Searching crystals that contain boron for a target band gap

Using PBE in VASP, the band gap was computed candidate by candidate to find, among 12 crystals that contain boron, one at 0.32 eV within 0.08 eV.

The mean atomic mass, already known for every candidate, is listed in the following table.

```json
[
  {"candidate": "B5P4N", "structure": "R3m", "mean atomic mass (u)": 19.2},
  {"candidate": "B2SbP", "structure": "P-4m2", "mean atomic mass (u)": 43.6},
  {"candidate": "In2B3P2N3", "structure": "Cm", "mean atomic mass (u)": 36.6},
  {"candidate": "Fe5Ni3B4", "structure": "Pm", "mean atomic mass (u)": 41.5},
  {"candidate": "Sc2BN3", "structure": "P6_3mc", "mean atomic mass (u)": 23.8},
  {"candidate": "B3AsN2", "structure": "I-4m2", "mean atomic mass (u)": 22.6},
  {"candidate": "Nb5MoB3C3", "structure": "P3m1", "mean atomic mass (u)": 52.4},
  {"candidate": "AlBP2", "structure": "P-4m2", "mean atomic mass (u)": 24.9},
  {"candidate": "AlB2PN2", "structure": "I-4m2", "mean atomic mass (u)": 17.9},
  {"candidate": "CrCoB2", "structure": "Amm2", "mean atomic mass (u)": 33.1},
  {"candidate": "LiBO2", "structure": "I-42d", "mean atomic mass (u)": 12.4},
  {"candidate": "Ti6AlBSb", "structure": "P-6", "mean atomic mass (u)": 49.6}
]
```

Candidates were chosen according to earlier findings for crystals that contain boron, in which a higher mean atomic mass mostly accompanied a smaller band gap.

The calculation for B3AsN2, the first candidate, yielded 0.77 eV. Since the value exceeded the target, the next candidate was chosen with a higher mean atomic mass. The calculation for AlBP2 (24.9 u) yielded 0.72 eV. To lower the result, we selected CrCoB2, whose mean atomic mass of 33.1 u was higher, and obtained 0.00 eV. The search terminated after three runs without identifying the wanted crystal. Its mean atomic mass was constrained by the results and the guiding rule to lie between 24.9 u and 33.1 u, yet the untried candidates all lay outside this range. The result closest to it was 0.00 eV, obtained for CrCoB2.